**Tuning the density of TiN (rock salt) by biaxial strain in the (001) plane**

At which biaxial strain in the (001) plane does the density of TiN (rock salt) reach 5.56 g/cm³, within 0.01 g/cm³? Calculations with GFN1-xTB in tblite answer this. The available settings are limited to 0, +0.75, +1.5 and +2.25 %.

A first calculation at 0 % yields 5.61 g/cm³. It is known that stretching a crystal usually lowers its density. The value so far being too high, +0.75 % was chosen next and gave 5.56 g/cm³. The value is close enough to the target, so no further run is needed. The search took two runs.